A screen of crystals with the cubic perovskite structure by lattice parameter a

The question addressed here is which of 9 crystals with the cubic perovskite structure reaches a lattice parameter a of 4.665 Å, allowing a deviation of 0.070 Å. Candidates were calculated singly with BLYP in VASP 6.6.1.

The following table gives the previously known mean atomic mass for every candidate.

| candidate | mean atomic mass (u) |
|---|---|
| CsSnI3 | 126 |
| CsPbCl3 | 89 |
| KNbO3 | 36 |
| CsCaF3 | 46 |
| KFeF3 | 30 |
| BaZrO3 | 55 |
| SrVO3 | 37 |
| PbTiO3 | 61 |
| KTaO3 | 54 |

Within crystals with the cubic perovskite structure, the mean atomic mass and the lattice parameter a have mostly risen together in earlier results, those with a higher mean atomic mass having a larger lattice parameter a. The next candidate is chosen accordingly.

The value obtained for KFeF3, the starting candidate, is 4.196 Å.

As the result falls short of the target, the search moves to a higher mean atomic mass. The next candidate, CsCaF3 (46 u), yields 4.629 Å.

This is the crystal that was looked for, and the search concludes after two runs.